Among 11 crystals of space group Amm2 that contain boron, which one comes to a Young's modulus of 251 GPa, within 8 GPa? To find out, SevenNet-l3i5 calculations are run in SevenNet, one crystal at a time. The mean nearest-neighbour distance of each candidate is known from earlier calculations:

```
candidate	mean nearest-neighbour distance (Å)
MnCoB2	1.97
CoNiB2	1.95
TaNbB2	2.15
KB3C5	1.64
CoNi2B3	1.95
RbB3C5	1.65
CsB3C5	1.67
Fe3OsB8	1.87
Lu2AlGaB8	1.97
Fe2CoNi3B6	1.95
B4BiP3	2.03
```

Earlier results for crystals of space group Amm2 that contain boron show that those with a larger mean nearest-neighbour distance mostly have a higher Young's modulus. This guides the choice of the next candidate. We start with TaNbB2. Its Young's modulus comes out as 363 GPa. The result is too high. We move to a crystal with a smaller mean nearest-neighbour distance, CoNiB2 (1.95 Å), which gives 249 GPa. Since this lies within the tolerance, the search ends with this crystal.